Calculations with WC in Elk are made for one candidate at a time to find which of 9 crystals of three elements has a minimum direct gap of 0.70 eV to within 0.07 eV. The crystal structures were relaxed with PBEsol beforehand.

The table below gives the mean atomic mass of every candidate, known in advance.

| candidate | mean atomic mass (u) |
|---|---|
| Li3NbS4 (P-43m) | 30 |
| ZnCdTe2 (R3m) | 108 |
| ZrSnO3 (cubic perovskite) | 52 |
| Al3SbAs2 (Imm2) | 59 |
| HgPbSe2 (P3m1) | 141 |
| ZnSiAs2 (I-42d) | 61 |
| LiMgN (half-Heusler) | 15 |
| TiPtSi (half-Heusler) | 90 |
| VFeSb (half-Heusler) | 76 |

For crystals of three elements, earlier results link a higher mean atomic mass to a mostly smaller minimum direct gap. The next candidate is chosen on that basis.

1. The first candidate is HgPbSe2. Its minimum direct gap comes out as 0.55 eV.
2. Too low. Moving to a lower mean atomic mass, TiPtSi (90 u) is calculated and yields 1.73 eV.
3. This is too high, so a crystal with a higher mean atomic mass is next: ZnCdTe2, with 108 u. It gives 0.67 eV.

The value agrees with 0.70 eV within tolerance, which identifies this crystal as the one being searched for.